# Si (diamond): adjusting isotropic strain to obtain a required minimum direct gap

The aim is to find the isotropic strain at which Si (diamond) attains a minimum direct gap of 2.52 eV (tolerance 0.01 eV). Calculations with PBE in the unnamed code are used to answer this. The runs were restricted to -3, -2, -1.5, -1, 0, +1, +2 and +2.5 %, and no other settings can be evaluated.

The search begins at +2.5 %, which gives 2.30 eV.

An extreme setting was used for the first run, and the resulting value fell short of the target. The remaining settings all lie on one side of it. Of these, 0 % came next and gave 2.55 eV.

The results at 0 % and +2.5 % enclose the target. The next run, at +2 %, gives 2.38 eV.

Between 0 % and +2 % the target must be crossed, and +1 % is therefore taken next. It returns 2.51 eV.

This lies within the tolerance, and the search ends here.